# Finding a target electron affinity among films with (11-20) faces

The task is to find, among 10 films with (11-20) faces, one with an electron affinity of 4.58 eV, to within 0.09 eV. Each candidate is calculated separately with PBE in CP2K 2026.2. The crystal structures were relaxed beforehand with r2SCAN, a different method from the one used for the values here.

The table below lists the band gap of each candidate, taken from earlier calculations.

```
candidate,crystal structure,film,band gap (eV)
BaAgBi(11-20),P6_3/mmc,4.9 Å,0.847
Si3Ge2Sn(11-20),P3m1,"8.1 Å, H-capped",1.218
CdPbSeS(11-20),P3m1,4.1 Å,0.789
SrAgAs(11-20),P6_3/mmc,4.4 Å,0.640
Al2O3(11-20),R3m,9.1 Å,3.420
BaNa2S2(11-20),P-3m1,6.8 Å,1.898
In2AsP(11-20),R3m,6.3 Å,0.607
AlGaIn3Sb5(11-20),R3m,4.5 Å,1.170
Al3AsPN(11-20),P3m1,5.5 Å,0.665
Y2ScAlO6(11-20),P-6m2,3.5 Å,3.556
```

Within films with (11-20) faces, the electron affinity has mostly been smaller where the band gap is larger, according to earlier results. This rule, limited to films with (11-20) faces, steers the choice of candidates.

We begin with BaAgBi(11-20). Its electron affinity comes out as 2.79 eV. Since the result lies below the target, we turn to a crystal with a smaller band gap. This is In2AsP(11-20), at 0.607 eV, and it gives 4.51 eV. The search ends with this crystal, after two runs.